**Which biaxial strain in the (0001) plane gives Y4Zr3HfO14 (R-3m) the band gap we want**

Here's the question. At what biaxial strain in the (0001) plane does the band gap of Y4Zr3HfO14 (R-3m) reach 2.74 eV, within 0.03 eV? We answer it with WC calculations in GPAW. The geometries here were relaxed with r2SCAN first. These calculations used them as they were. We can't pick any setting we like. We can run at -3, -1.5, 0, +1.5 and +3 %, and only there.

Start with +3 %. It comes out at 2.92 eV.

The first run used the extreme setting. Its value came out too high. That leaves one direction. We try +1.5 % and get 2.91 eV.

Still short of the target. We go further, to -1.5 %. There it's 2.80 eV.

The straight line through the last two results reaches the target near -3.1 %. So next is -3 %, the closest we have. That gives 2.67 eV.

-3 % and -1.5 % are neighbours. The target of 2.74 eV lies between their results. Neither result is within the tolerance, though. The closest is -1.5 %, with 2.80 eV. A straight line between the two reaches 2.74 eV at about -2.2 %.